At which share of Te replaced by Se does the lattice parameter c of AlAgSiTe4 (I-4) come to 10.29 Å, within 0.06 Å? The question was answered with PBEsol calculations carried out in VASP 6.6.1. Runs are available at 0, 25, 50, 75 and 100 % and at no other settings, which means the setting in question can only be one of these.

A first calculation at 75 % yields 10.60 Å. Since the value is too high and one run cannot indicate the direction, a second calculation is carried out at 25 %, with a result of 11.15 Å. The change took the value further from the target, so the next setting, 100 %, lies on the other side. It gives 10.31 Å. That is close enough to 10.29 Å to fall within the tolerance, and no further runs were needed.